We searched for the thickness of a film with (110) faces that brings the density of states near the Fermi level of AlPd (CsCl type) to 0.43 states/eV per atom within 0.01 states/eV per atom, calculating each setting with LDA (VWN) in FLEUR. All structures were relaxed with PBE before these calculations. The available runs are restricted to 4.4, 6.5, 8.7 and 10.9 Å, and intermediate settings were not computed.

We started at 10.9 Å, which gives 0.36 states/eV per atom.

With the first run at an extreme setting giving too low a value, there was only one way to go, and 8.7 Å was run next, giving 0.41 states/eV per atom.

The change was in the right direction but too small, and the next run, at 6.5 Å, goes further. It gives 0.43 states/eV per atom.

With this the target of 0.43 states/eV per atom is met within the tolerance, and the search is complete.